Target: a lattice parameter a of 8.3637 Å for CaSO4 (F-43m), within 0.0080 Å. Calculations with PBEsol in GPAW 26.7.0 search over pressure. The search is limited to runs at 0, 1, 2 and 3 GPa.

The search starts at 0 GPa and gets 8.4747 Å. So far the result is too high, and pressure usually shortens the lattice parameters. The search therefore moves to 1 GPa: 8.4189 Å. The last two runs, joined by a straight line, point to about 2.0 GPa. 2 GPa is the closest available and gives 8.3687 Å. The result lies within tolerance, and the search is complete after three runs.